For ZrNiSi2 (Pmn2_1), the question is which biaxial strain in the (001) plane gives a mean nearest-neighbour distance of 2.4877 Å within 0.0020 Å. It is answered with PBE calculations, run in VASP. For this question the available settings are -1.6, -0.8, 0, +0.8 and +1.6 %. No other values can be computed.

The result of the first run, at 0 %, is 2.4654 Å.

Here the value is too low, and stretching a crystal usually moves its atoms apart. This points to +0.8 % as the next setting, which yields 2.4759 Å.

A straight line through the last two runs reaches the target at about +1.70 %. The nearest available setting is +1.6 %, which gives 2.4870 Å.

This is close enough to the target to fall within the tolerance, and the search finishes with three runs.